## Control of the mean nearest-neighbour distance of Cu2SnS3 (Cc) through the biaxial strain in the (001) plane

This section determines the biaxial strain in the (001) plane at which Cu2SnS3 (Cc) has a mean nearest-neighbour distance of 2.3504 Å, to within 0.0020 Å, using PET-OMat-S calculations in UPET. I could run the calculations only at the following settings: -2, -1, 0, +1 and +2 %.

My first calculation was made at -1 % and gave 2.3222 Å.

The last result was too low, and because stretching a crystal usually moves its atoms apart, the following run used +1 %. It returned 2.3413 Å.

The last two runs, joined by a straight line, point to about +2.0 %. I therefore calculated at +2 % and obtained 2.3503 Å.

The result meets the target of 2.3504 Å within the tolerance, which ended the search after three runs.